The question addressed here is at which biaxial strain in the (0001) plane the density of NaNbO3 (R-3) reaches 4.08 g/cm³, within 0.01 g/cm³, and it is answered by vdW-DF2 calculations in VASP. Calculations are available only at -2, -1, 0, +1 and +2 %, so the answer can be given only in terms of these settings.

The search begins at 0 %, where the calculation yields 4.03 g/cm³. The value obtained so far is too low, and since stretching a crystal usually lowers its density, the next run was placed at -2 %, which gave 4.14 g/cm³. A linear estimate based on the last two runs puts the target near -0.9 %. Since the closest setting available is -1 %, the run is made there, with a result of 4.08 g/cm³. Since this agrees with the target of 4.08 g/cm³ within the tolerance, no further runs are needed.